The search covers 8 crystals that contain germanium. Target: a band gap of 4.725 eV, tolerance 0.100 eV. Each candidate is calculated separately with LAK in VASP 6.6.1. Structures: relaxed in advance with PBEsol, not with the method used for these values. The candidates and their known mean atomic mass values are as follows.

```
candidate	structure	mean atomic mass (u)
Hf2SiGeO8	Cmm2	49
SiGe	R-3m	50
SiGeO4	Cmmm	27
Si2GeN4	Imma	26
Si5GeN8	I-4	23
HfNiGe	half-Heusler	103
SiGe2	Imm2	58
HfSiGe2O8	P2/m	40
```

Within crystals that contain germanium, earlier results link a higher mean atomic mass to a smaller band gap in most cases. The selection relies on this.

First run: HfNiGe, giving 0.807 eV. The last value is too low. Moving to a lower mean atomic mass, the next candidate is HfSiGe2O8, with 40 u. It gives 2.830 eV. The result is below the target, so the next candidate has a lower mean atomic mass: Si5GeN8, at 23 u. It gives 4.698 eV. The target of 4.725 eV is met by this crystal, and the search stops here.